Here, 11 point defects in crystals that contain cobalt are candidates for a defect formation energy of 2.64 eV, with a tolerance of 0.08 eV. Their defect formation energies are calculated singly with PET-OMAD-S, run in UPET 0.3.1, until one fits.

The table below lists the candidates together with their maximum shift of a host atom, as obtained in earlier calculations.

| candidate | crystal structure | defect | max. shift of a host atom (Å) |
|---|---|---|---|
| CoNi2B3 | Amm2 | B vacancy (site 1 of 4), cell of 35 atoms | 0.11 |
| Al4Co2CuRu | I4/mmm | Cu-on-Ru antisite, cell of 32 atoms | 0.02 |
| TiCo2NiSi5 | Imm2 | Si vacancy (next to 3 Co, 1 Ni and 6 Si), cell of 35 atoms | 0.16 |
| TiAlCoRh | P4mm | Al vacancy, cell of 31 atoms | 0.18 |
| Ti2Al3Co3 | P-4m2 | Ti vacancy (next to 8 Al and 4 Co), cell of 31 atoms | 0.22 |
| TiCoNiSi6 | P3m1 | H interstitial, cell of 37 atoms | 0.10 |
| AlCoMo2 | F-43m | Mo vacancy (next to 4 Co and 4 Mo), cell of 31 atoms | 0.21 |
| CoSi2 | fluorite | Co interstitial, cell of 25 atoms | 0.09 |
| Co4Si3Ge | R3 | H interstitial, cell of 33 atoms | 0.08 |
| NbCo2SbS2 | Pmn2_1 | Sb vacancy, cell of 23 atoms | 0.33 |
| Zr2TaCo2Si3 | Cmc2_1 | Si vacancy (site 3 of 3), cell of 47 atoms | 0.18 |

In point defects in crystals that contain cobalt, as earlier calculations show, a larger maximum shift of a host atom mostly coincides with a higher defect formation energy. The search takes this tendency as its guide.

The search starts with the Si vacancy in Zr2TaCo2Si3, which gives 3.99 eV. Too high, then. Moving to a smaller maximum shift of a host atom leads to the H interstitial in Co4Si3Ge (0.08 Å), for which the calculation returns 0.69 eV. A linear estimate from the last two results gives a maximum shift of a host atom of about 0.14 Å. The Si vacancy in TiCo2NiSi5 is nearest among those left. Its maximum shift of a host atom is 0.16 Å, and it gives 2.60 eV. This is the crystal the search was meant to find, and it took three runs to reach it.